## Finding a target Debye temperature among crystals of space group F-43m

Among 14 crystals of space group F-43m, which one has a Debye temperature of 274.8 K to within 30.0 K? We calculate the Debye temperature with MACE-MPA-0+D3(BJ) in MACE, taking one candidate at a time.

As a starting point, earlier calculations supply the volume per atom of each candidate, summarised below.

```
candidate   volume per atom (Å³)
KNaNbBiO6                 13.871
TiMnIrGe                  13.435
MgSc4ZnO8                 11.995
CsRbSnBr6                 34.735
ZnGa4CdO8                 11.140
Mg4HfSiO8                 10.567
SiGeO4                    19.063
AlInBi2                   34.699
Mg4TiSiO8                 10.078
Mg4SiGeO8                  9.908
ZnWO4                     26.982
BaSrZrTiO6                13.594
SiCO4                     13.386
ZnSO4                     20.361
```

Earlier results for crystals of space group F-43m show that those with a larger volume per atom mostly have a lower Debye temperature. We use this to guide the choice among the candidates.

We begin with MgSc4ZnO8, whose Debye temperature comes out at 622.9 K.

We are above the target, so a crystal with a larger volume per atom comes next. For ZnWO4, with 26.982 Å³, the value is 174.2 K.

We are below the target, so a crystal with a smaller volume per atom comes next. For ZnSO4, with 20.361 Å³, the value is 255.7 K.

The result agrees with the target within the tolerance, so the search ends with this crystal.